# Which biaxial strain in the (001) plane gives SnO2 (rutile) the minimum direct gap we want?

At which biaxial strain in the (001) plane does the minimum direct gap of SnO2 (rutile) reach 0.86 eV, to within 0.01 eV? Calculations with PBE+D3(BJ) in GPAW 26.7.0 can answer that. The calculations can only be run at a fixed set of settings: -1, 0, +1 and +2 %.

A first calculation is made at 0 %. It returns 0.94 eV.

The value is above the target. With a single point the direction is unclear, so the next run is at -1 %, giving 1.04 eV.

The last two points, joined by a straight line, suggest about +0.8 %. Taking the nearest setting, +1 %, the result is 0.86 eV.

This lands close enough to the target of 0.86 eV, and the search stops there.